The task is to find, among 10 crystals that contain arsenic, one with a formation energy of -1.004 eV/atom, give or take 0.040 eV/atom. Candidates are calculated one by one with SevenNet-0 in SevenNet 0.13.0.

The table that follows sets out the volume per atom for each candidate, taken from earlier calculations.

| candidate | volume per atom (Å³) |
|---|---|
| Li2Pd4BiAsO8 (P4mm) | 13.28 |
| Zn4As2S (P3m1) | 23.54 |
| Ga6SbAsP4 (Cm) | 22.42 |
| NiGeAs (half-Heusler) | 16.39 |
| Ga4As3P (P3m1) | 23.00 |
| In6AsPO8 (P23) | 18.01 |
| Al2Ga4AsN5 (P3m1) | 13.09 |
| Ga3InSb2As2 (Pm) | 28.32 |
| CuAsF4 (R-3m) | 12.52 |
| Nb2AsP (Imm2) | 17.17 |

The choice is guided by what earlier results show for crystals that contain arsenic: those with a larger volume per atom mostly also have a higher formation energy. The search opens with NiGeAs, and the result is -0.211 eV/atom. Too high, so we turn to a smaller volume per atom, choosing CuAsF4 (12.52 Å³), which gives -1.495 eV/atom. A straight line through the last two points suggests a volume per atom near 14.00 Å³. Of those left, Li2Pd4BiAsO8 (13.28 Å³) comes closest, and yields -1.026 eV/atom. With -1.026 eV/atom, Li2Pd4BiAsO8 hits the target of -1.004 eV/atom, after three runs in total.